### Locating a target density among crystals of space group Pm that contain arsenic

One at a time, candidates from 12 crystals of space group Pm that contain arsenic are calculated with PET-OMat-S in UPET 0.3.1 until one shows a density of 4.86 g/cm³, within 0.09 g/cm³.

The candidates and their known mean atomic masses are as follows.

\begin{tabular}{lr}
\hline
candidate & mean atomic mass (u) \\
\hline
Sc3AlGa4As8 & 65.0 \\
Al2Ga3In3As8 & 75.4 \\
GaIn3SbAs3 & 95.1 \\
Fe3NiSb3As5 & 80.5 \\
AlGa2InAs4 & 72.6 \\
Al4SbAs2N & 49.2 \\
Al3GaAs3P & 50.8 \\
Al2Ga2Sb2AsP & 67.9 \\
Al5GaSb3As2P & 62.6 \\
Al8As5P3 & 42.7 \\
Al4AsP3 & 34.5 \\
AlIn2AsN4 & 48.4 \\
\hline
\end{tabular}

The choice of candidates rests on earlier results for crystals of space group Pm that contain arsenic: in these, a higher mean atomic mass usually comes with a higher density.

For Al4AsP3, the first candidate, the calculated density is 2.66 g/cm³.

The value falls short of the target, so the search moves to a higher mean atomic mass, taking Sc3AlGa4As8 (65.0 u). Its result is 4.18 g/cm³.

The last two results, joined by a straight line, point to a mean atomic mass of about 78.6 u. The next candidate is Fe3NiSb3As5, whose mean atomic mass of 80.5 u comes closest, and it gives 7.61 g/cm³.

A straight line through the last two results suggests a mean atomic mass near 68.1 u. Al2Ga2Sb2AsP, at 67.9 u, is the nearest remaining candidate and yields 4.32 g/cm³.

A straight line through the last two results puts the target at a mean atomic mass of about 70.0 u. Among the crystals left, AlGa2InAs4 comes nearest, with 72.6 u, and it gives 4.79 g/cm³.

After five runs, AlGa2InAs4 is found to meet the target, with 4.79 g/cm³.